Our goal is a formation energy of -1.174 eV/atom, within 0.100 eV/atom, and the candidates are 13 crystals that contain aluminium. Each is calculated separately with r2SCAN using VASP.

Each candidate's mean nearest-neighbour distance is available from earlier calculations, and the table that follows sets these values side by side.

| candidate | structure | mean nearest-neighbour distance (Å) |
|---|---|---|
| Ti2TaNbAl12 | Pmmm | 2.70 |
| Al4RuMo | Cmmm | 2.63 |
| AlSiP | P3m1 | 2.33 |
| V2AlN | P6_3/mmc | 2.18 |
| Al6As3PN2 | P31m | 2.12 |
| MgHfAl2O6 | R32 | 1.90 |
| YAl4Ga3N8 | Cm | 1.92 |
| ZnAl2S4 | I-4 | 2.27 |
| Al2Cl5F | I4/mmm | 2.14 |
| MgAlGaO4 | R3m | 1.92 |
| AlGaIn2Se4 | I222 | 2.66 |
| AlIn2As3 | P3m1 | 2.54 |
| LaLuAl2O6 | P-3m1 | 1.94 |

Since earlier results for crystals that contain aluminium show that a larger mean nearest-neighbour distance mostly goes with a higher formation energy, the mean nearest-neighbour distance of each candidate serves as a guide in choosing which one to try. The first candidate is MgHfAl2O6, and its formation energy comes out as -3.314 eV/atom. Being below the target, the result points toward a larger mean nearest-neighbour distance, so we calculate AlIn2As3 (2.54 Å) and find -0.449 eV/atom. Drawing a straight line through the two latest results, we expect the target near a mean nearest-neighbour distance of 2.38 Å. The closest remaining candidate is AlSiP (2.33 Å), which yields -0.441 eV/atom. The calculation for AlSiP goes against the rule of thumb, since the result moved away from the target. Other factors besides the mean nearest-neighbour distance matter, but we continue the search. Since the value lies above the target, we turn to a crystal with a smaller mean nearest-neighbour distance, namely Al2Cl5F with 2.14 Å, and obtain -1.783 eV/atom. From the last two points, a straight line reaches the target at a mean nearest-neighbour distance of about 2.23 Å. We therefore calculate ZnAl2S4, whose mean nearest-neighbour distance of 2.27 Å is closest, and obtain -1.212 eV/atom. This crystal is therefore the one the search was looking for.